The question was which of 14 films that contain aluminium has an ionisation energy of 4.510 eV, within 0.100 eV. I calculated the ionisation energy one candidate at a time with WC in SIESTA. Relaxation of the structures was done earlier, with PBEsol.

Earlier calculations already give the band gap of every candidate, listed below.

| candidate | crystal structure | film | band gap (eV) |
|---|---|---|---|
| AlHO2(010) | Pnma | 4.3 Å | 3.860 |
| Al5GaN6(10-10) | P31m | 14.1 Å | 3.040 |
| AlAs(11-20) | wurtzite | 16.0 Å | 1.522 |
| Al2O3(100) | C2/m | 11.5 Å | 4.295 |
| AlGa2Sb2As(010) | Imm2 | 4.2 Å | 1.159 |
| AlGaSbAs(11-20) | P3m1 | 6.3 Å | 0.483 |
| Al2TeC(11-20) | R3m | 7.2 Å | 0.751 |
| Al3Ga2InAs6(010) | Cm | 6.1 Å | 0.276 |
| AlCuO2(11-20) | P6_3/mmc | 4.3 Å | 1.399 |
| AlB2N3(100) | I-4m2 | 6.8 Å | 1.419 |
| Y2ScAlO6(11-20) | P-6m2 | 5.3 Å | 3.168 |
| Al2Ga2GeO8(001) | C2/m | 22.9 Å | 1.396 |
| ScAlN2(11-20) | R-3m | 6.1 Å | 1.189 |
| Al4GaAs2P3(11-20) | R3m | 7.9 Å | 1.126 |

Among films that contain aluminium, a larger band gap has mostly gone with a higher ionisation energy in earlier results. That steered which candidate I picked next. I started with AlAs(11-20), which gave 5.280 eV. That is too high, so the next candidate needed a smaller band gap: Al2TeC(11-20), with 0.751 eV. It gave 4.574 eV. That matches the target of 4.510 eV, so the search among the crystals ended here after two runs.